At which strain along [11-20] under uniaxial stress does Ti3Ga (P6_3/mmc) have a volume per atom of 15.75 Å³, to within 0.01 Å³? Calculations with AM05 in VASP are used to answer this. We can run the calculations at -1.5, -0.75, 0, +0.75 and +1.5 %, and at no other settings.

The first run, at 0 %, gives 15.72 Å³. So far the result is too low. It is known that stretching a crystal usually gives it more volume. Following this, the search moves to +1.5 % and obtains 15.80 Å³. Using a straight line through the two latest results gives about +0.56 %, and the run at +0.75 %, the nearest setting, gives 15.75 Å³. With this result inside the tolerance, no further runs are needed.